The question here is which of 12 crystals that contain bromine has a shear modulus of 41 GPa, within 1 GPa. We calculate the shear modulus for one candidate at a time, using PET-OMAD-S+D3(BJ) in UPET 0.3.1.

The candidates and their formation energy, as known from earlier calculations, are these:

```
candidate       structure  formation energy (eV/atom)
LiBr            rock salt                       -1.80
LiBr          zinc blende                       -1.74
Zn2PBr                R3m                       -0.36
K4I2BrCl           P2_1/m                       -1.89
Sr2Ca2AsPBr2       I4/mmm                       -1.64
Cu4Br3Cl            P-43m                       -0.32
Mg4AsBr3Cl2         P-62m                       -1.40
WPBr                  R3m                       -0.20
K4I2BrCl               Cm                       -1.89
Cs4Pb4BrCl11           Pm                       -1.63
Be2BrCl3               Cm                       -1.43
Rb2GeSnBr6         P4/mmm                       -1.34
```

Among crystals that contain bromine, a higher formation energy mostly goes with a higher shear modulus, according to earlier results. This guided which candidate to try next.

1. Our first candidate, LiBr (zinc blende), gives a shear modulus of 6 GPa.
2. Too low, so we move to a higher formation energy. The candidate WPBr has -0.20 eV/atom and gives 42 GPa.

This crystal is the one the search was after. Finding it took two runs in total.